### A target minimum direct gap among crystals that contain arsenic

Which of 11 crystals that contain arsenic has a minimum direct gap of 1.988 eV, within 0.070 eV? The minimum direct gap is calculated with rev-vdW-DF2 in CP2K 2026.2, one candidate at a time. Relaxation of the structures was done earlier, using r2SCAN.

The mean atomic mass of every candidate is known beforehand:

| candidate | structure | mean atomic mass (u) |
|---|---|---|
| Al3GaAs2P2 | Pm | 45.31 |
| NaAsF4 | R-3m | 28.98 |
| Sr2Ca2As2O | Cmm2 | 60.18 |
| Al2GaAsP2 | Imm2 | 43.43 |
| AlAs | wurtzite | 50.95 |
| Sr3As4 | Fdd2 | 80.36 |
| Ga7BAs8 | Pm | 68.64 |
| Ga2In2AsP3 | Pmm2 | 67.12 |
| GaIn2AsP2 | Imm2 | 72.71 |
| Ga7As6P | R3m | 69.18 |
| AlInAsP | Pm | 61.92 |

Among crystals that contain arsenic, a higher mean atomic mass mostly goes with a smaller minimum direct gap, according to earlier results. The search uses this as a guide. The first candidate is AlInAsP. Its minimum direct gap comes out as 0.922 eV. Since the value is too low, Al3GaAs2P2 is chosen next for its lower mean atomic mass, 45.31 u. It gives 1.537 eV. By a linear estimate from the last two results, the target lies near a mean atomic mass of 33.13 u. The closest candidate left is NaAsF4 (28.98 u). It gives 4.008 eV. A straight line through the last two results reaches the target at a mean atomic mass near 42.33 u. Next is Al2GaAsP2, closest at 43.43 u, which gives 1.608 eV. The search ends without a match. Based on the results so far and the rule that guided the search, the wanted crystal should have a mean atomic mass between 28.98 u and 43.43 u. None of the untried candidates falls in that range. The closest result was that of Al2GaAsP2, at 1.608 eV.